**Which of the crystals that contain sulfur has the wanted minimum direct gap**

Here's a search through 12 crystals that contain sulfur for a minimum direct gap of 0.66 eV (tolerance 0.10 eV). Each minimum direct gap is an RPBE+D3 calculation in GPAW 26.7.0, done one candidate at a time.

These are the mean nearest-neighbour distance values from earlier calculations, one per candidate:

| candidate | mean nearest-neighbour distance (Å) |
|---|---|
| Mg2SeS (P-4m2) | 2.482 |
| MgS (rock salt) | 2.595 |
| Sb2Te2S (R3m) | 2.916 |
| Bi2Te2S (R3m) | 2.990 |
| Ga4TeSe2S (P3m1) | 2.487 |
| ZnS (wurtzite) | 2.335 |
| GaInS2 (P6_3mc) | 2.463 |
| Cd2SeS (P-4m2) | 2.581 |
| Ga2SeS (P-3m1) | 2.432 |
| In2SeS (P-3m1) | 2.615 |
| Zn2SeS (P-4m2) | 2.375 |
| Li3PS4 (I-42m) | 2.201 |

Looking at earlier results for crystals that contain sulfur, those with a larger mean nearest-neighbour distance tend to have a smaller minimum direct gap. I used that to pick candidates.

Ga2SeS comes first, at 1.12 eV. Since the result is above the target, I picked a crystal with a larger mean nearest-neighbour distance, Ga4TeSe2S with 2.487 Å, and got 0.68 eV. This one meets the target of 0.66 eV, so the search ends here after two runs.